### Finding a target band gap among crystals that contain tin

PBEsol calculations in FLEUR MaX-R8.1 are used to find, among 12 crystals that contain tin, one with a band gap of 1.595 eV. A result within 0.060 eV counts as a match. Candidates are calculated one by one. The crystal structures had been relaxed with PBE+D3(BJ) before these calculations. The mean atomic mass of each candidate is already known and listed below.

```
candidate  structure  mean atomic mass (u)
TaSnSeS3        P3m1                  79.1
ZnSnO2          P4mm                  54.0
SnSeS           P3m1                  76.6
MgSnO2          Imma                  43.8
SnPbP2           R3m                  97.0
HfSnSe2S2         Pm                  86.5
SnSeS         P6_3mc                  76.6
HfSnS4          C2/m                  70.9
SnS2          P6_3mc                  60.9
HfSnSe3S        P3m1                  94.4
ZnSnO2          I4mm                  54.0
SnTeSe        P6_3mc                 108.4
```

Earlier data on crystals that contain tin link the mean atomic mass to the band gap. A higher mean atomic mass there mostly means a smaller band gap. This directs the search. The search starts with ZnSnO2 (P4mm). The result is 1.423 eV. The result is below the target. The next candidate should have a lower mean atomic mass. MgSnO2, at 43.8 u, gives 1.561 eV. That is close enough to 1.595 eV. This crystal is the one looked for.